## Finding the biaxial strain in the (001) plane that gives Ba2NbFeO6 (P4/mmm) a chosen density

The aim is to find the biaxial strain in the (001) plane at which Ba2NbFeO6 (P4/mmm) has a density of 6.32 g/cm³, within 0.02 g/cm³. Each run is a PBE calculation in SIESTA. The available settings are -3, -1.5, 0, +1.5 and +3 %, and no others can be run.

The first run, at 0 %, gives 6.24 g/cm³.
The current result is too low, and stretching a crystal usually lowers its density. The search therefore continues with -3 %, which gives 6.42 g/cm³.
A straight line through the last two points crosses the target at about -1.3 %. Of the available settings, -1.5 % is nearest. It gives 6.33 g/cm³.
This is within the tolerance, and the search ends after three runs.

For reference, the runs described so far are listed below in their original order.

| strain (%) | density (g/cm³) |
|---|---|
| 0 | 6.24 |
| -3 | 6.42 |
| -1.5 | 6.33 |